Calculations with PBE0@PBE in GPAW are run on one candidate at a time to find which of 13 crystals that contain sulfur has a minimum direct gap of 4.85 eV, within 0.10 eV. All structures were relaxed with PBE before these calculations. The candidates are listed below with their mean atomic mass, which is already known.

| candidate | structure | mean atomic mass (u) |
|---|---|---|
| ZnBeS2 | I-42d | 34.63 |
| Mg4Te2SeS | Pm | 57.93 |
| MgPb4Se2S3 | Cm | 110.72 |
| KLuS2 | R-3m | 69.55 |
| K2Hg3Ge2S8 | C2 | 72.11 |
| Ag6TeSI2 | C2 | 106.07 |
| Pb4SeS3 | Pm-3m | 125.49 |
| CdS | rock salt | 72.23 |
| MgCdSeS | Pmm2 | 61.94 |
| Na2ZnS2 | P2_1/c | 35.10 |
| Y2ZrS2N2 | P-6m2 | 51.60 |
| SiGeS4 | I-4 | 38.16 |
| Zn4Se3S | Cm | 66.31 |

In crystals that contain sulfur, as earlier results show, a smaller minimum direct gap mostly accompanies a higher mean atomic mass. The search uses this as a guide.

A first calculation, for MgCdSeS, gives 3.14 eV.

The result falls short, so a lower mean atomic mass is tried: ZnBeS2, at 34.63 u, gives 4.88 eV.

Close enough to 4.85 eV, so this crystal is the one looked for.